**Searching crystals of space group C2/m for a given longitudinal speed of sound**

Find, among 12 crystals of space group C2/m, one with a longitudinal speed of sound of 3.1 km/s within 0.2 km/s. Each candidate is calculated in turn with PET-OMAD-S in UPET. From earlier calculations, the candidates have the following values of mean nearest-neighbour distance.

| candidate | mean nearest-neighbour distance (Å) |
|---|---|
| Al3Cu4 | 2.53 |
| GeSn2Te2Se2 | 2.81 |
| Pb6TeSe2S3 | 2.97 |
| ZrTiSn2S8 | 2.48 |
| NaLi2Y3S6 | 2.70 |
| Na3LuY2S6 | 2.74 |
| NbP2 | 2.45 |
| VMoSi4 | 2.55 |
| AlGaSbAs | 2.71 |
| Zr2Hf5N7 | 2.23 |
| TiVB2 | 2.02 |
| ZrHf4C5 | 2.30 |

Earlier results for crystals of space group C2/m show mean nearest-neighbour distance and longitudinal speed of sound mostly moving in opposite directions: a larger mean nearest-neighbour distance, a lower longitudinal speed of sound. The next candidate is chosen accordingly.

Candidate 1 is ZrTiSn2S8, which gives 4.3 km/s. To bring the value down, we choose a larger mean nearest-neighbour distance. NaLi2Y3S6 has 2.70 Å and gives 5.0 km/s. NaLi2Y3S6 goes the wrong way, contrary to the rule of thumb. So mean nearest-neighbour distance is not the whole story. We go on. Since the value is too high, Pb6TeSe2S3 follows, its mean nearest-neighbour distance being larger at 2.97 Å. It yields 3.1 km/s. The search ends at Pb6TeSe2S3, which gives 3.1 km/s, after three runs.